## The share of N replaced by C at which ZrHfN2 (P4/mmm) reaches the wanted mean nearest-neighbour distance

Our aim was to tune the share of N replaced by C until the mean nearest-neighbour distance of ZrHfN2 (P4/mmm) came within 0.003 Å of 2.319 Å. All runs were done in VASP 6.6.1 with PBEsol. Our choice was restricted to the settings we could actually run, which were 0, 25, 50, 75 and 100 %.

The first run, at 0 %, gives 2.259 Å. The value from the first run, at the extreme setting, was too low. With only one direction left to go, we moved on to 50 %. This run gave 2.283 Å. Since the last step helped but did not reach the target, we continued to 75 %, which gives 2.304 Å. Drawing a straight line through the last two results puts the target near 93 %, so we ran the closest available setting, 100 %, and got 2.319 Å. We stopped here, since this result is within the tolerance. In total the search took four runs.